## Target Debye temperature: candidates among crystals of space group I4/mmm

The task is to find a Debye temperature of 314.4 K, within 10.0 K, among 9 crystals of space group I4/mmm. Candidates are calculated one at a time using LDA in VASP 6.6.1.

Earlier calculations give the volume per atom of each candidate:

| candidate | volume per atom (Å³) |
|---|---|
| NbMo2 | 15.82 |
| WSi2 | 13.24 |
| Pb5SeS4 | 25.59 |
| Si | 20.93 |
| Mg5SeS4 | 17.46 |
| Ge | 23.56 |
| Fe2Ni | 10.39 |
| Ba2ScGaO4F2 | 13.02 |
| C | 5.85 |

Earlier results for crystals of space group I4/mmm show that those with a larger volume per atom mostly have a lower Debye temperature. This guides the choice of candidates.

1. The first candidate is Si, and its Debye temperature comes out as 543.9 K.
2. The result exceeds the target. We move to a larger volume per atom and take Ge (23.56 Å³), which yields 314.5 K.

That meets the target of 314.4 K within the tolerance. The search ends here, after two runs.